This memo covers a search through 11 films that contain silicon for an ionisation energy of 6.5 eV, with a tolerance of 0.1 eV. I run PBE calculations in Quantum ESPRESSO 7.5 on one candidate at a time. I did not relax the structures in this step. They had been relaxed with PBEsol beforehand. From earlier calculations I already have the band gap of every candidate. They are listed here.

| candidate | crystal structure | film | band gap (eV) |
|---|---|---|---|
| Si2Ge2AsN3O2(100) | – | 10 Å, As at the surface | 1.5 |
| Si4AsN3O2(110) | – | 9 Å, As at the surface | 0.9 |
| Si3GeSn2(100) | I-4m2 | 8.3 Å, H-capped | 0.9 |
| Si3GeH(010) | – | 13 Å, H-capped, H at the surface | 0.6 |
| Si3Cl(111) | – | 9 Å, H-capped, Cl at the surface | 0.9 |
| Mg2SiSnO6(100) | – | 10 Å, Sn at the surface | 2.5 |
| Zr3Si3S4O8(001) | – | 8 Å, S at the surface | 1.3 |
| HfSiC2(11-20) | R3m | 6.6 Å | 0.9 |
| MgSiO3(100) | – | 10 Å, Si at the surface | 3.3 |
| SiGeN2O(100) | – | 10 Å, N at the surface | 2.9 |
| Si4PN3O2(110) | – | 9 Å, P at the surface | 1.9 |

Among films that contain silicon, a larger band gap has mostly gone with a higher ionisation energy in earlier results, so I chose the next candidate on that basis.

Starting with Si4AsN3O2(110), I obtain an ionisation energy of 5.5 eV. Since the result is below the target, I picked a crystal with a larger band gap: Si2Ge2AsN3O2(100), at 1.5 eV. It gives 5.3 eV. Contrary to the rule, Si2Ge2AsN3O2(100) ends up further from the target. Band gap does not decide everything, and the search goes on. Since the result is below the target, I picked a crystal with a larger band gap: SiGeN2O(100), at 2.9 eV. It gives 6.7 eV. A straight line through the last two results puts the target at a band gap of about 2.7 eV. Of the remaining candidates, Mg2SiSnO6(100) comes nearest (2.5 eV), and it gives 6.5 eV. That matches the target of 6.5 eV, and the search ends after four runs.